This search seeks the biaxial strain in the (0001) plane at which the density of states near the Fermi level of LaHg2 (P6/mmm) equals 0.767 states/eV per atom within 0.006 states/eV per atom, computed with PBEsol in CP2K. Calculations are available only at -3, -2, -1 and 0 %.

The run at −3 % returns 0.807 states/eV per atom. The first run, at an extreme setting, gave a value too high, so only settings on one side remain. −2 % is next and gives 0.767 states/eV per atom. This is within tolerance of the target, and no further runs are needed.